**Searching films with (11-20) faces for a chosen surface energy**

Among 13 films with (11-20) faces, which has a surface energy of 1.396 J/m²? We accept a deviation of 0.060 J/m². The surface energy comes from MACE-MPA-0 calculations in MACE 0.3.16, one candidate at a time.

Earlier calculations give the mean nearest-neighbour distance of each candidate:

| candidate | crystal structure | film | mean nearest-neighbour distance (Å) |
|---|---|---|---|
| CaZn2Sb2(11-20) | P-3m1 | 9.0 Å | 2.80 |
| NaInS2(11-20) | R-3m | 7.6 Å | 2.59 |
| Li2ZnCdP2(11-20) | R3m | 8.4 Å | 2.48 |
| Ba2N(11-20) | R-3m | 5.9 Å | 2.52 |
| SnPb2SeS2(11-20) | P3m1 | 6.4 Å | 2.69 |
| Ga4InAs5(11-20) | R3m | 8.3 Å | 2.49 |
| AlNiCu2(11-20) | R-3m | 3.9 Å | 2.47 |
| ZrAs(11-20) | P6_3/mmc | 5.7 Å | 2.64 |
| LaLuCO(11-20) | R3m | 3.6 Å | 2.20 |
| ZrHfNbN3(11-20) | P3m1 | 9.6 Å | 2.16 |
| AlInSbAs(11-20) | R3m | 3.9 Å | 2.54 |
| VCoP2(11-20) | P6_3/mmc | 6.6 Å | 2.24 |
| ScGaN2(11-20) | R3m | 5.0 Å | 1.94 |

Earlier results for films with (11-20) faces link the two properties: a larger mean nearest-neighbour distance usually means a lower surface energy. We use this to choose. The first calculation, for VCoP2(11-20), gives a surface energy of 1.793 J/m². The value is too high. Next comes AlNiCu2(11-20), whose mean nearest-neighbour distance is larger, at 2.47 Å. It gives 1.415 J/m². The target was 1.396 J/m², and this crystal meets it. We stop after two runs.